The aim is to find, among 13 crystals that contain barium, a crystal with a formation energy of -2.272 eV/atom, accepted within 0.090 eV/atom. Each candidate is calculated separately with SevenNet-l3i5, using SevenNet 0.13.0.

Before the search begins, the volume per atom of each candidate is taken from earlier calculations and listed in the table that follows.

```
candidate,volume per atom (Å³)
Ba3CaNb2O9 (P-3m1),15.359
BaZrNbPbO6 (Pmm2),14.732
Ba2RuO4 (I4/mmm),15.866
Ba2ZrPbO6 (I4/m),15.849
BaSc4Si3 (P4/mmm),24.217
BaYAs (I4/mmm),29.262
BaSrHf2S6 (P-6m2),25.160
BaTiSnPbO6 (Aem2),15.489
Ba2LaNbO6 (C2/m),16.672
Ba2TiSnO6 (Pmm2),14.039
BaCuSnO4 (I4mm),14.062
BaAl2Si2O8 (P-3),15.117
BaIn2Si2O8 (P-3),17.514
```

Earlier results for crystals that contain barium show that those with a larger volume per atom mostly have a higher formation energy. The next candidate is chosen with this in mind.

The first calculation is for Ba3CaNb2O9. Its formation energy comes out as -2.896 eV/atom. The last result falls short of the target, so Ba2LaNbO6 is calculated next, with a larger volume per atom of 16.672 Å³. It gives -2.982 eV/atom. With Ba2LaNbO6, the result moved away from the target instead of toward it. The volume per atom is a useful guide but not a complete one, and the search continues. Because the value is too low, the search turns to BaSc4Si3, which has a larger volume per atom (24.217 Å³). The calculation gives -0.493 eV/atom. The last two results, joined by a straight line, meet the target at a volume per atom of about 18.824 Å³. Of the remaining crystals, BaIn2Si2O8 (17.514 Å³) is closest. It gives -2.359 eV/atom. With this result inside the tolerance, the crystal is identified, and the workflow stops after four runs.